**The biaxial strain in the (0001) plane that gives CaCuP (P6_3/mmc) a chosen volume per atom**

At which biaxial strain in the (0001) plane does CaCuP (P6_3/mmc) have a volume per atom of 18.359 Å³, to within 0.020 Å³? We address this with SevenNet-0 calculations in SevenNet 0.13.0. Runs were possible only at the settings -1, -0.5, 0, +0.5 and +1 %.

We begin at 0 %. The result is 18.585 Å³.

The value obtained so far is too high. Since stretching a crystal usually gives it more volume, the search moves to -1 %. This run gives 18.369 Å³. The result is within the tolerance. No further runs are needed.